We run VASP with PBEsol at several values of the share of Al replaced by Cu until the volume per atom of Al (fcc) lies within 0.300 Å³ of 13.808 Å³. The setup permits runs at 0, 25, 50, 75 and 100 %. No intermediate or further settings enter the calculation.

Starting at 75 %, we find 12.015 Å³. This is too low, and one run does not show which way to go, so we make a second run at 25 %. It gives 14.754 Å³. A straight line through the two latest runs points to about 42 %. The closest available setting, 50 %, returns 13.007 Å³. Neither 25 % nor 50 % gives a result within the tolerance, although the target of 13.808 Å³ lies between them and no setting exists in between. The closer of the two is 50 % with 13.007 Å³. Drawing a straight line between both results, we estimate 39 %.